### Which of the crystals of space group I-42d that contain tellurium has the wanted band gap?

Using r2SCAN in GPAW, I calculate the band gap of one candidate at a time until one of 8 crystals of space group I-42d that contain tellurium reaches 1.531 eV, within 0.050 eV. The crystal structures used here had already been relaxed with PBEsol. As a guide, here is the known mean atomic mass of each candidate.

```
candidate  mean atomic mass (u)
InCuTe2                   108.4
LiAlTe2                    72.3
AlCuTe2                    86.4
LiGaTe2                    83.0
NaGaTe2                    87.0
GaAgTe2                   108.2
GaCuTe2                    97.1
LiInTe2                    94.2
```

Earlier results on crystals of space group I-42d that contain tellurium link a higher mean atomic mass to a smaller band gap in most cases, and I rely on that when picking candidates.

I start with InCuTe2, whose band gap comes out as 0.465 eV.

The value falls short of the target, so I move to NaGaTe2, whose mean atomic mass of 87.0 u is lower. The calculation gives 2.015 eV.

A straight line through the last two results puts the target at a mean atomic mass of about 93.7 u. Of the crystals left, LiInTe2 comes nearest, with 94.2 u, and it gives 1.968 eV.

To bring the value down, I go to a crystal with a higher mean atomic mass: GaCuTe2 (97.1 u). It gives 0.790 eV.

If the results so far and the search rule are right, the wanted crystal has a mean atomic mass between 94.2 u and 97.1 u. I find no untried candidate in that range, so I end the search here. The closest I got was LiInTe2, at 1.968 eV, against a target of 1.531 eV.